# Finding a crystal with a target minimum direct gap among crystals that contain selenium

We look for a crystal among 9 crystals that contain selenium with a minimum direct gap of 2.2 eV, to within 0.1 eV. Each candidate is calculated separately, using PBEsol in SIESTA. The crystal structures were relaxed beforehand with LDA, a different method from the one used for these values.

The table below lists the mean atomic mass of each candidate, which is already known.

```
candidate	structure	mean atomic mass (u)
Zn5TeSe4	R3m	77.04
Na2Ag2TeSe	P4mm	78.05
Pb4Te3Se	R-3m	161.32
ScInSe2	I4/mcm	79.43
Pb2SeS	C2/m	131.36
Zn3SeS2	Imm2	56.54
Na2Cu2TeSe	P4mm	63.27
Na2Li2TeSe	P4mm	44.41
Cd6TeSe5	Cm	99.74
```

The search is guided by a trend seen in earlier results for crystals that contain selenium. Those with a higher mean atomic mass mostly have a smaller minimum direct gap.

1. Our first calculation, for Pb4Te3Se, gives a minimum direct gap of 0.6 eV.
2. The target lies above this result, so the search continues with ScInSe2, which has a lower mean atomic mass of 79.43 u. It yields 0.4 eV.
3. The result for ScInSe2 does not follow the rule of thumb and moves away from the target. We keep in mind that the mean atomic mass is not the only factor and go on. Since the value is too low, we pick Na2Li2TeSe, whose mean atomic mass is lower at 44.41 u. The calculation gives 2.1 eV.

Since this matches 2.2 eV within the tolerance, the search ends with this crystal.